Screening films that contain lead by electron affinity

The task is to find, among 9 films that contain lead, one with an electron affinity of 3.523 eV, to within 0.040 eV. Each candidate needs its own SCAN calculation in VASP 6.6.1. The crystal structures were relaxed with PBE before these calculations. Earlier calculations give the band gap for every candidate. We collect these values in the following table.

```
candidate        crystal structure                     film  band gap (eV)
Pb4SeS3(10-10)                R-3m                    6.2 Å          0.501
SnPbSe2(100)                P4/nmm                    8.7 Å          1.000
Ge2PbTe3(11-20)                  –  13 Å, Pb at the surface          0.497
PbS(001)                 rock salt                   15.0 Å          1.075
PbSe(110)                rock salt                   19.8 Å          0.481
Sn4PbTe5(110)               I4/mmm                    9.7 Å          0.400
PbSnS2(11-20)                 R-3m                    8.4 Å          1.313
PbCO3(001)                    Pnma                   17.1 Å          3.663
Pb2SeS(11-20)                 R-3m                   10.8 Å          0.260
```

For films that contain lead, previous calculations show that band gap and electron affinity mostly move in opposite directions. A larger band gap thus points to a smaller electron affinity, and we choose accordingly.

For PbSnS2(11-20), the first candidate, you obtain 3.414 eV. To raise the value, you take PbS(001), with a smaller band gap (1.075 eV), and obtain 3.548 eV. The value is close enough to 3.523 eV, so this crystal is the answer.